## How to screen point defects in crystals that contain hafnium for a target maximum gap near the Fermi level

This search goes through 12 point defects in crystals that contain hafnium to find one with a maximum gap near the Fermi level of 1.47 eV, within 0.04 eV. The maximum gap near the Fermi level is calculated with r2SCAN+D3(BJ) in the unnamed code, one candidate at a time.

Earlier calculations give the distance to the site's neighbours of each candidate, listed in the table below.

| candidate | crystal structure | defect | mean distance to neighbours (Å) |
|---|---|---|---|
| Hf2SnSe3S3 | P3m1 | In-doped, cell of 36 atoms | 2.6181 |
| HfSn2SeS5 | P3m1 | Te-doped, cell of 36 atoms | 2.8390 |
| HfSnSe2S2 | P3m1 | As-doped, cell of 24 atoms | 2.7097 |
| Sr2HfTiO6 | I4/m | Bi-doped, cell of 40 atoms | 2.1644 |
| HfS2 | CdI2 type | N-doped, cell of 27 atoms | 2.0407 |
| Hf3Ge3N8 | Imm2 | O-doped, cell of 28 atoms | 2.1331 |
| HfSiC2 | P3m1 | N-doped, cell of 36 atoms | 2.0680 |
| Hf3Se5S | P3m1 | Br-doped, cell of 36 atoms | 2.7854 |
| Zr2Hf3Se10 | P-3m1 | Te-doped, cell of 45 atoms | 2.8731 |
| BaSrHfTiO6 | F-43m | La-doped, cell of 40 atoms | 2.7680 |
| Hf2SeS3 | P3m1 | In-doped, cell of 24 atoms | 2.6146 |
| ZrHf2Se4S2 | Cm | Br-doped, cell of 27 atoms | 2.8179 |

Here a trend helps: among point defects in crystals that contain hafnium, a larger distance to the site's neighbours mostly goes with a smaller maximum gap near the Fermi level, according to earlier results. This guides which candidate to try next.

First on the list is Te-doped Zr2Hf3Se10, which gives a maximum gap near the Fermi level of 0.44 eV.

Because the result is too low, we choose In-doped Hf2SeS3, whose distance to the site's neighbours of 2.6146 Å is smaller. Its result is 0.92 eV.

That falls short, so the next candidate is Bi-doped Sr2HfTiO6, with a smaller distance to the site's neighbours of 2.1644 Å. Its result is 1.35 eV.

This is too low, so a crystal with a smaller distance to the site's neighbours is taken next: O-doped Hf3Ge3N8, with 2.1331 Å. It gives 1.21 eV.

This time the rule of thumb did not hold: O-doped Hf3Ge3N8 took us further from the target. Clearly the distance to the site's neighbours is not the only factor, so we go on. Because the result is too low, we choose N-doped HfS2, whose distance to the site's neighbours of 2.0407 Å is smaller. Its result is 1.47 eV.

That value is close enough to the target of 1.47 eV, and this crystal is the one the search was after. It took five runs.